The goal here is to find the pressure at which ZrO2 (P4_2/nmc) has a volume per atom of 11.09 Å³, within 0.02 Å³. We answer this with PET-OMAD-S, using UPET. The runs can only be made at the following settings: 0, 1.5, 3 and 6 GPa.

The first run, at 1.5 GPa, gives 10.99 Å³.

At this point the value is too low. It is known that pressure lowers the volume per atom, so the search moves to 0 GPa. The result there is 11.08 Å³.

This is within the tolerance, so the search ends after two runs.